Which of 8 crystals of space group Amm2 has a volume per atom of 12.877 Å³, within 0.500 Å³? You calculate the volume per atom for one candidate at a time with PET-OMAD-S+D3(BJ) in UPET.

Here is the known mean atomic mass of each candidate.

| candidate | mean atomic mass (u) |
|---|---|
| ZrTiPb2O6 | 64.95 |
| Al2In4B2Sb3As5 | 79.67 |
| MgZnCd2Se4 | 78.80 |
| Mg3CdO4 | 31.17 |
| Mg3CdS4 | 39.20 |
| BaSrTi2O6 | 41.67 |
| BaTi2PbO6 | 53.63 |
| AlGa3BiAs3 | 83.74 |

We pick candidates with a simple rule that holds for crystals of space group Amm2: a higher mean atomic mass usually comes with a larger volume per atom.

BaSrTi2O6 comes first, with a volume per atom of 11.937 Å³.

The value is too low. Next is ZrTiPb2O6, whose mean atomic mass of 64.95 u is higher, and the result is 13.212 Å³.

The value is close enough to 12.877 Å³, so this crystal is the answer.